To find a crystal with a net spin moment per atom of 1.4 μB, within 0.1 μB, among 12 crystals that contain iridium, we calculate the net spin moment per atom of the candidates one by one, with PBE in the unnamed plane-wave code. Earlier calculations give the density of states near the Fermi level of each candidate, as listed below.

| candidate | structure | DOS within 0.2 eV of the Fermi level (states/eV per atom) |
|---|---|---|
| TaCo3Ir3Mo | Pm | 0.7 |
| NbCo3Ir3Mo | Pm | 0.7 |
| FeIr3 | Cu3Au type | 1.2 |
| Sr2MgIrO6 | Fm-3m | 0.5 |
| Mn2HgIr4Ge | R-3m | 0.6 |
| K2IrMoO6 | P4/mmm | 0.4 |
| Al2CoIr | P4/mmm | 0.3 |
| Co3Ir | R-3m | 1.3 |
| Ti4CrFe2Ir | R3m | 0.6 |
| Ta4Fe2IrOs | R-3m | 0.8 |
| TiAl2Ir | I4/mmm | 0.8 |
| Ag2Ir3Ru5 | Cmmm | 1.3 |

For crystals that contain iridium, earlier results suggest that where the density of states near the Fermi level is higher, the net spin moment per atom is mostly larger as well. That points us toward the next candidate. The search begins with FeIr3, whose net spin moment per atom turns out to be 0.8 μB. We are below the target, so we move to a higher density of states near the Fermi level and take Co3Ir (1.3 states/eV per atom). The result is 1.4 μB. So this is the crystal in question, and no further candidates need to be checked.